## Finding a target heat capacity at 300 K among crystals of three elements

12 crystals of three elements. Looking for a heat capacity at 300 K of 23.08 J/(K·mol of atoms) (within 0.30 J/(K·mol of atoms)). One calculation per candidate, PBEsol in VASP 6.6.1. The table lists the mean nearest-neighbour distance for each candidate. These values come from earlier calculations.

```
candidate     structure  mean nearest-neighbour distance (Å)
KNa3I4            Pm-3m                               3.2938
Rb3NbO8           I-42m                               1.8599
InB3P4            P-43m                               2.0890
MgTi3B8          P6/mmm                               1.9468
Ti3RuOs2          P-3m1                               2.6433
LiPd2Ge         Heusler                               2.5936
Cd4SeS3           P-43m                               2.5434
NbFeAs     half-Heusler                               2.4393
Al2PN              R-3m                               2.2190
BaBrF            P4/nmm                               2.8985
Na4HF3            Pm-3m                               2.3292
ZrMoSi             Pnma                               2.5848
```

We pick using a trend seen before in crystals of three elements. Those with a larger mean nearest-neighbour distance mostly have a higher heat capacity at 300 K. The trend is not assumed beyond crystals of three elements. First candidate: MgTi3B8. Heat capacity at 300 K: 14.89 J/(K·mol of atoms). Under target, so larger mean nearest-neighbour distance next. Candidate BaBrF, mean nearest-neighbour distance 2.8985 Å. Result: 24.74 J/(K·mol of atoms). Linear estimate for mean nearest-neighbour distance: 2.7381 Å. Ti3RuOs2 is closest among those left, with 2.6433 Å. Value 23.02 J/(K·mol of atoms). That matches the target of 23.08 J/(K·mol of atoms). This is the crystal we looked for.